The biaxial strain in the (0001) plane at which the Debye temperature of GaBP2 (P3m1) reaches 602 K, within 1 K, was determined from PBEsol calculations performed with Quantum ESPRESSO 7.5. No runs are possible at settings other than 0, +1, +2 and +3 %.

The search was started at +2 %, where 593 K was found. The first result is below the target, so a second point at +3 % was calculated to find the direction of change. A value of 584 K was obtained. A linear estimate from the previous two runs suggests +1.0 %. Accordingly, +1 % was chosen as the nearest available setting, yielding 602 K. The deviation from the target of 602 K is smaller than the tolerance, and the search was stopped at this point.